# Determination of the biaxial strain in the (001) plane that yields a prescribed Fermi velocity in NbC (rock salt)

For NbC (rock salt), the biaxial strain in the (001) plane giving a Fermi velocity of 7.847 ×10⁵ m/s within 0.020 ×10⁵ m/s is searched for, using PBEsol as implemented in VASP. The settings considered here are restricted to 0, +1, +2 and +3 %.

Starting at +2 %, the calculation gives 7.973 ×10⁵ m/s. The value is too high. To determine which way the setting should be changed, a further run is performed at 0 %, which gives 8.246 ×10⁵ m/s. A straight line through the last two runs reaches the target at about +2.9 %. The nearest available setting, +3 %, gives 7.836 ×10⁵ m/s. With this value, the target of 7.847 ×10⁵ m/s is met within the tolerance, so the search was ended after three runs.